The aim was to find the biaxial strain in the (001) plane at which B4SbAs3 (Cm) attained a mean nearest-neighbour distance of 2.057 Å within 0.002 Å. Calculations were performed with LDA in VASP. Only the settings -3, -2, -1 and 0 % were available for the calculations.

A first calculation was performed at 0 % and yielded 2.070 Å. Because stretching a crystal usually moves its atoms apart and the last result was too high, the search proceeded to -1 %. This run gave 2.058 Å. This met the target of 2.057 Å within the tolerance, completing the search after two runs.